**Finding the biaxial strain in the (100) plane that gives In2B2AsP3 (Pmm2) the required volume per atom**

The question is at which biaxial strain in the (100) plane the volume per atom of In2B2AsP3 (Pmm2) reaches 18.59 Å³, within 0.02 Å³. We answer it with PET-OMat-S calculations in UPET 0.3.1. Only the settings -1.5, -0.75, 0, +0.75 and +1.5 % can be used here, so any value in between has to be judged from these runs.

A first calculation at 0 % returns 18.69 Å³. The current value is too high, and stretching a crystal usually gives it more volume. This points to -1.5 % as the next setting. The run gives 18.46 Å³. A straight line through the last two runs reaches the target at about -0.65 %. The nearest available setting is -0.75 %, which gives 18.59 Å³. That meets the target within the tolerance, which ends the search after three runs.